At which biaxial strain in the (001) plane does the volume per atom of Hf4CuAu (C2/m) reach 19.670 Å³, within 0.030 Å³? We answer this with PBE calculations in GPAW. Runs can be carried out only at -3, -2, -1 and 0 %, with no intermediate settings.

At 0 %, the initial calculation yields 19.879 Å³.
The value obtained so far is too high. It is known that stretching a crystal usually gives it more volume, so the search moves to -2 % and obtains 19.463 Å³.
A linear estimate from the last two points places the target near -1.0 %. We run the closest setting, -1 %, and obtain 19.669 Å³.
With 19.669 Å³ at -1 %, the target is reached. In total, three runs were needed.

The runs, in the order carried out, are collected in the following table.

| strain (%) | volume per atom (Å³) |
|---|---|
| 0 | 19.879 |
| -2 | 19.463 |
| -1 | 19.669 |